The task is to find which of 12 crystals that contain aluminium has a density of 4.414 g/cm³, within 0.200 g/cm³. The density is calculated for one candidate at a time, with EAM in LAMMPS.

The mean atomic mass of every candidate is already known. It is listed below.

| candidate | mean atomic mass (u) |
|---|---|
| AlNiCu3 (Cm) | 55 |
| TaAl5CuW (P4/mmm) | 70 |
| Al3Ag2 (P-3m1) | 59 |
| AlNi2Ag (P3m1) | 63 |
| Al5Ni (P2/m) | 32 |
| Al4CuPt (I422) | 61 |
| Ti2Al2Cu (R3m) | 43 |
| Al7Pt (Fm-3m) | 48 |
| Al2CoPd6 (Cm) | 83 |
| AlPb (P4/mmm) | 117 |
| AlCo4Ni2Pt (R-3m) | 72 |
| Al5CoNi4 (P4/mmm) | 43 |

Among crystals that contain aluminium, a higher mean atomic mass mostly goes with a higher density. Earlier results show this. The choice of candidate follows from it.

The search starts with Al2CoPd6. The result is 9.400 g/cm³.

That is too high. The next candidate has a lower mean atomic mass. It is Al5Ni, with a mean atomic mass of 32 u. It gives 3.633 g/cm³.

That is too low. The next candidate has a higher mean atomic mass. It is Ti2Al2Cu, with a mean atomic mass of 43 u. It gives 4.320 g/cm³.

The match is found. The search ends here, after three runs.